This study addressed the isotropic strain required for an energy above the undeformed crystal of 11 meV/atom in Ag (fcc), within 3 meV/atom. The energy above the undeformed crystal was calculated with r2SCAN using the unnamed code. Only the settings -3, -2.5, -2, -1.5, -1 and -0.5 % were available for the calculations.

A first calculation was performed at -3 % and yielded 52 meV/atom. The next step followed from the fact that the energy rises as the crystal is deformed further. Given that the value so far was too high, -2 % was evaluated and produced 22 meV/atom.

Since the last change was in the correct direction but too small, we continued to -1 % and obtained 5 meV/atom. The results at -2 % and -1 % bracketed the target. A run at -1.5 %, within this interval, gave 12 meV/atom. With this value within the tolerance, the search ended.